Target: an effective hole mass of 0.18 mₑ ± 0.04 mₑ, among 10 crystals of three elements. Each effective hole mass is calculated individually with HSE06 in VASP 6.6.1. Before these calculations, all structures had been relaxed with r2SCAN. Earlier calculations give the following values of minimum direct gap for the candidates.

```
candidate     structure  minimum direct gap (eV)
V2MoO8             Cmm2                      2.6
Zn3Te2Se           Imm2                      2.1
B2PN             Pmc2_1                      1.9
SrCa2Te3          P-3m1                      3.4
PtSbAs            P2_13                      0.8
Al2CO             I-42d                      3.3
NbInPt     half-Heusler                      1.0
B5SbAs4             R3m                      2.5
AuBS2             I-42d                      2.7
HfNiGe     half-Heusler                      1.7
```

Earlier results for crystals of three elements show that those with a larger minimum direct gap mostly have a larger effective hole mass. This guides the choice of the next candidate. We start with Zn3Te2Se. Its effective hole mass comes out as 0.27 mₑ. Too high. The next candidate, HfNiGe, has a smaller minimum direct gap of 1.7 eV and gives 0.43 mₑ. The result for HfNiGe moved away from the target, against the rule of thumb, so the minimum direct gap is not all that counts. Since the value is too high, we choose NbInPt, whose minimum direct gap is smaller at 1.0 eV. The result is 0.23 mₑ. A straight line through the two latest results suggests a minimum direct gap of about 0.8 eV. The next run is for PtSbAs, at 0.8 eV, and gives 0.17 mₑ. With this result, the sought crystal is found and the search is complete.